A wanted minimum direct gap for GaCo4AuS8 (F-43m) by adjusting the pressure

Calculations with PBE in GPAW are used to find the pressure at which the minimum direct gap of GaCo4AuS8 (F-43m) equals 0.636 eV within 0.005 eV. The choice is limited to 0, 2, 4 and 8 GPa, since calculations are possible at these settings and at no others.

At 2 GPa, the first calculation gives 0.609 eV. Too low, but the direction is not yet clear from a single run. A second run at 8 GPa gives 0.688 eV.

A linear estimate puts the target at roughly 4.1 GPa, so the next run is at 4 GPa, the closest setting. It gives 0.637 eV. That result is within the tolerance, and the search stops after three runs.

All runs are collected in the following table in the order they were carried out.

```json
[
  {"pressure (GPa)": 2, "minimum direct gap (eV)": 0.609},
  {"pressure (GPa)": 8, "minimum direct gap (eV)": 0.688},
  {"pressure (GPa)": 4, "minimum direct gap (eV)": 0.637}
]
```